At which strain along [010] under uniaxial stress does the density of Pb2SeS (Pmm2) reach 7.616 g/cm³, within 0.020 g/cm³? We answered this with calculations using PW91 in Quantum ESPRESSO. Calculations are available only at -3, -1.5, 0, +1.5 and +3 %, so the answer is limited to these settings.

The search began at −3 %, where the value is 7.789 g/cm³. Given that stretching a crystal usually lowers its density, a value that is too high points toward 0 %, and the run there gave 7.619 g/cm³. This is within the tolerance, which ends the search after two runs.